# Finding the share of Te replaced by Se that gives CdTe (zinc blende) a target volume per atom

At which share of Te replaced by Se does the volume per atom of CdTe (zinc blende) come to 29.064 Å³, within 0.300 Å³? We answer this with calculations using PET-OMAD-S in UPET. The setup permits runs at 0, 25, 50, 75 and 100 %. No intermediate or further settings enter the calculation.

The first run, at 50 %, gives 31.104 Å³. The result exceeds the target. We test 75 % to learn which way the value moves and get 29.603 Å³. Since the last step helps but does not reach the target, we move on to 100 % and find 28.148 Å³. The target of 29.064 Å³ lies between the results for the neighbouring settings 75 % and 100 %, but neither result falls within the tolerance. The closest is 75 % with 29.603 Å³. A straight line between the two results reaches the target at about 84 %.